## Finding the right biaxial strain in the (001) plane for a target band gap of ZrSi2GeO8 (C2/m)

The question here: at what biaxial strain in the (001) plane does the band gap of ZrSi2GeO8 (C2/m) reach 2.961 eV, within 0.008 eV? We answer it with PBE calculations in GPAW. The crystal structures had been relaxed beforehand, using r2SCAN. In this set of calculations, runs are possible at 0, +0.8, +1.6 and +2.4 % and nowhere in between.

A first run at 0 % comes out at 3.031 eV. We started at the edge of the range and landed too high. From here the search can only go one way, so we try +0.8 %. This gives 2.986 eV.

A straight line through the last two runs reaches the target at about +1.24 %. The nearest available setting is +1.6 %, and it gives 2.944 eV. Neither +0.8 % nor +1.6 % gives a result within the tolerance, although the target of 2.961 eV lies between them. Of the two, +1.6 % comes closest with 2.944 eV. Drawing a straight line between the two results, we would reach the target at about +1.28 %.